Matching a wanted volume per atom within crystals that contain tellurium

To find which of 9 crystals that contain tellurium reaches a volume per atom of 26.78 Å³ (within 0.30 Å³), I ran rev-vdW-DF2 in CP2K on one candidate after another.

The table below gives the known mean atomic mass of each candidate.

```
candidate           mean atomic mass (u)
Hg2TeSe (P-4m2)                    151.9
Ge4TeSe2S (Pm)                      76.0
WMoTe4 (C2/m)                      131.7
GaGeSbTe4 (R3m)                    110.6
WMoTe4 (P-6m2)                     131.7
Sn4TeSe3S4 (Pm)                     80.6
Ta3WTe6Se2 (P3m1)                  137.5
GeBi2Sb2Te7 (P3m1)                 135.6
Pb4Te3Se (R-3m)                    161.3
```

For crystals that contain tellurium, earlier results show that those with a higher mean atomic mass mostly have a larger volume per atom, so I used that to guide the choice. For Sn4TeSe3S4, my first candidate, the volume per atom is 25.99 Å³. That is too low. The next candidate has a higher mean atomic mass. It is WMoTe4 (C2/m), at 131.7 u, and it gives 26.79 Å³. So this is the crystal I was looking for.